# Matching a target elastic constant C33 among crystals that contain sulfur

Which of 9 crystals that contain sulfur has an elastic constant C33 of 138 GPa, within 3 GPa? The elastic constant C33 is calculated with MACE-MPA-0 in MACE 0.3.16, one candidate at a time.

Here is the volume per atom for each candidate, taken from earlier calculations.

| candidate | structure | volume per atom (Å³) |
|---|---|---|
| VCuSO2 | P4/mmm | 13.98 |
| Mg6ZnS7 | R-3m | 17.58 |
| MgCd2SeS2 | P3m1 | 26.52 |
| Zn3HgSe2S2 | P3m1 | 23.63 |
| MnNiS2 | R-3m | 14.85 |
| LaCoPS | P4/nmm | 18.26 |
| Ga3CuP2S2 | P-4m2 | 20.09 |
| CeTiSO2 | P4/mmm | 14.76 |
| GaAuS2 | P3m1 | 22.50 |

For crystals that contain sulfur, earlier data suggest the volume per atom and the elastic constant C33 mostly move in opposite directions: a larger volume per atom usually means a lower elastic constant C33. This steers the search. For the first candidate, MgCd2SeS2, the calculated elastic constant C33 is 79 GPa. Below target. Next is GaAuS2, chosen for its smaller volume per atom (22.50 Å³), and it gives 104 GPa. A straight line through the last two results puts the target at a volume per atom of about 17.03 Å³. Of the crystals left, Mg6ZnS7 comes nearest, at 17.58 Å³, and gives 141 GPa. This crystal fits the target, and the search ends here.